# Target in-plane stress for HfTiBr5Cl3 (P1): search over the biaxial strain in the (001) plane

The aim is to find the biaxial strain in the (001) plane at which HfTiBr5Cl3 (P1) has an in-plane stress of -1.1 GPa, to within 0.1 GPa. Calculations use PBE+D3(BJ) in VASP. The available settings are -3, -1.5, +1.5 and +3 %. No other settings can be run.

We start at +1.5 %. The result is 0.4 GPa. The value so far is too high. Since more stretching needs more tensile stress, the next setting is -3 %. It gives -1.1 GPa. The result meets the target of -1.1 GPa within the tolerance. The search ends after two runs.